This section describes a search among 11 crystals of three elements for a band gap of 1.8 eV, with a tolerance of 0.2 eV. Calculations are performed with GLLB-SC in GPAW, one candidate at a time. The geometries are those obtained from an earlier relaxation with rev-vdW-DF2.

The mean atomic mass of each candidate is already known and is listed in the following table.

| candidate | structure | mean atomic mass (u) |
|---|---|---|
| SnPb3Br8 | P-6m2 | 115.0 |
| AlB2N3 | Cm | 15.1 |
| SnPbO3 | P4mm | 74.8 |
| GeSiO3 | R-3 | 29.7 |
| ZrPtS4 | P-3m1 | 69.1 |
| Al3B5N8 | Pmm2 | 15.4 |
| PdBrCl | Cc | 73.9 |
| Ge8Se7S | Pm | 72.9 |
| Ge3SnS4 | Pm | 58.1 |
| Mo4Te5S3 | Pm | 93.2 |
| GeSnO2 | Cmc2_1 | 55.8 |

Among crystals of three elements, earlier results show that the band gap is mostly smaller where the mean atomic mass is higher. The candidates are chosen with this in mind.

The first candidate is GeSnO2, for which a band gap of 2.7 eV is obtained.

The last result exceeds the target. A candidate with a higher mean atomic mass is therefore calculated: Ge8Se7S (72.9 u), which yields 1.3 eV.

A linear estimate from the last two results places the target near a mean atomic mass of 66.8 u. The closest remaining candidate is ZrPtS4, at 69.1 u, which yields 1.0 eV.

Contrary to expectation, ZrPtS4 gives a value further from the target. This indicates that the mean atomic mass is not all that counts, and further candidates are considered. A lower mean atomic mass is sought in the next candidate because the last result lies below the target. This leads to Ge3SnS4, with 58.1 u, which gives 1.7 eV.

The target is thereby met within the tolerance, and this crystal is taken as the one looked for.